Finding a crystal with a set shear modulus among crystals of space group Pm

To find which of 11 crystals of space group Pm reaches a shear modulus of 29.96 GPa within 3.00 GPa, we ran GFN1-xTB calculations in tblite 0.8.0, one candidate at a time. Each candidate's mean nearest-neighbour distance had been calculated earlier. These values are given below.

```
candidate     mean nearest-neighbour distance (Å)
Al8As3P5                                   2.3858
Ga8As3P5                                   2.4486
In8As5P3                                   2.5962
In6AsP5                                    2.5855
Ga10SbAsP8                                 2.4471
Si8GeSnC10                                 1.9358
TaSi5C6                                    1.9318
Al2Ga4SbP5                                 2.4164
In8As3P5                                   2.5888
AlGa5As5P                                  2.4586
AlGa7SbAs5P2                               2.4638
```

Among crystals of space group Pm, a larger mean nearest-neighbour distance had mostly gone with a lower shear modulus in earlier results, and we chose candidates accordingly. First calculated was Al2Ga4SbP5, with a shear modulus of 35.19 GPa. The value was above the target. We moved to a larger mean nearest-neighbour distance and took Ga8As3P5 (2.4486 Å), which gave 34.74 GPa. This was too high, so a crystal with a larger mean nearest-neighbour distance came next: AlGa7SbAs5P2, whose mean nearest-neighbour distance is 2.4638 Å. It gave 29.95 GPa. This was the crystal we were looking for, so the search ended after three runs.